The aim is to find the biaxial strain in the (0001) plane at which the volume per atom of HfSeS (P3m1) reaches 21.56 Å³, to within 0.03 Å³. This is answered with LDA calculations in SIESTA. The set of permitted settings is limited to -1, -0.5, 0, +0.5 and +1 %, and any run must use one of these.

The search begins at 0 %, where the value is 21.63 Å³. It is known that stretching a crystal usually gives it more volume. With the present value too high, the search therefore moves to −1 %, which returns 21.29 Å³. The runs at −1 % and 0 % now bracket the target. A run at the intermediate setting −0.5 % gives 21.46 Å³. Linear interpolation between the results for −0.5 % and 0 % reaches the target of 21.56 Å³ at about −0.21 %, which is not an available setting. Neither neighbour lies within tolerance, and the nearer result is that of 0 %, at 21.63 Å³.